The task is to find, among 12 crystals that contain gallium, a crystal whose elastic constant C44 is 63 GPa to within 4 GPa. I run LDA calculations in VASP for one candidate after another.

I start from the formation energy of each candidate, known from earlier calculations:

```json
[
  {"candidate": "AlGa4P5", "structure": "R3m", "formation energy (eV/atom)": -0.4526},
  {"candidate": "AlGaSbP", "structure": "P3m1", "formation energy (eV/atom)": -0.2637},
  {"candidate": "Y3GaN4", "structure": "R-3m", "formation energy (eV/atom)": -1.5977},
  {"candidate": "Sc2AlGaO6", "structure": "P-6m2", "formation energy (eV/atom)": -3.3969},
  {"candidate": "AlGaSbAs", "structure": "R3m", "formation energy (eV/atom)": -0.2439},
  {"candidate": "ScGaN2", "structure": "P4/mmm", "formation energy (eV/atom)": -1.2428},
  {"candidate": "GaInO3", "structure": "R3c", "formation energy (eV/atom)": -2.0671},
  {"candidate": "GaBSb2", "structure": "P3m1", "formation energy (eV/atom)": 0.3079},
  {"candidate": "ScGaIn2O6", "structure": "R3", "formation energy (eV/atom)": -2.4743},
  {"candidate": "YSc2GaN4", "structure": "P4/mmm", "formation energy (eV/atom)": -1.6692},
  {"candidate": "GaAs", "structure": "zinc blende", "formation energy (eV/atom)": -0.3191},
  {"candidate": "AlGa4As3P2", "structure": "R3m", "formation energy (eV/atom)": -0.3782}
]
```

I choose the next candidate using a trend from earlier results: in crystals that contain gallium, a higher formation energy mostly comes with a lower elastic constant C44. I begin the search with AlGaSbP and obtain an elastic constant C44 of 29 GPa. The value falls short of the target, so I move to ScGaN2, whose formation energy of −1.2428 eV/atom is lower. The calculation gives 159 GPa. Fitting a straight line through the two latest results, I estimate a formation energy of about −0.5198 eV/atom. No remaining crystal is closer than AlGa4P5, with −0.4526 eV/atom, which gives 48 GPa. Here the search comes to an end with no crystal found. Everything I have computed, read together with the rule I followed, points to a formation energy between −1.2428 eV/atom and −0.4526 eV/atom. None of the candidates I have left untried lies there. The closest value came from AlGa4P5, with 48 GPa.